To find a crystal with a formation energy of 0.3923 eV/atom (within 0.0700 eV/atom) among 10 crystals that contain carbon, I ran PET-OMAD-S calculations in UPET 0.3.1, one candidate after another.

Here are the volumes per atom of the candidates, as known from previous calculations:

```
candidate           volume per atom (Å³)
Ti4CN3 (P4/mmm)                     9.42
ZrTiCN (R3m)                       10.93
Nb8CN5 (C222)                      11.79
SiGe2C (Cm)                        17.31
Nb2AlC (P6_3/mmc)                  14.34
HfSi5C6 (R3)                       11.14
Si2Ge3C (Cm)                       18.85
TiTa2VC4 (C2/m)                    10.15
Ti2Nb2CN3 (I4/mmm)                 10.13
ZrHf3Al2C2 (P3m1)                  16.44
```

Within crystals that contain carbon, earlier results point to a higher formation energy for those with a larger volume per atom in most cases, so I used that as a guide.

I started with TiTa2VC4, which came out at -0.7255 eV/atom.

The value falls short, which calls for a larger volume per atom. Nb2AlC, with 14.34 Å³, gave -0.5754 eV/atom.

Since the result is below the target, I picked SiGe2C, whose volume per atom is larger, at 17.31 Å³. It came out at 0.4536 eV/atom.

This crystal fits the target, so no further candidates needed checking.